The question here is what pressure brings the lattice parameter c of NaNO3 (R-3c) to 16.35 Å, within 0.10 Å. Runs with PET-OMat-S in UPET are used to find it. The data set contains runs for 0, 2, 4, 6 and 8 GPa, and for no other settings.

Starting at 0 GPa, the calculation gives 16.74 Å.

At this point the value is too high. The search continues on the side given by the fact that pressure usually shortens the lattice parameters, which leads to 4 GPa and a result of 15.62 Å.

From a straight line through the last two points, the target lies at about 1.4 GPa. The run at 2 GPa, which is closest to that, gives 16.13 Å.

No setting meets the tolerance. The target of 16.35 Å lies between the results for 0 GPa and 2 GPa, which are neighbouring settings, but neither result is close enough. The closest is 2 GPa, with 16.13 Å. A straight line between the two results reaches 16.35 Å at about 1.3 GPa.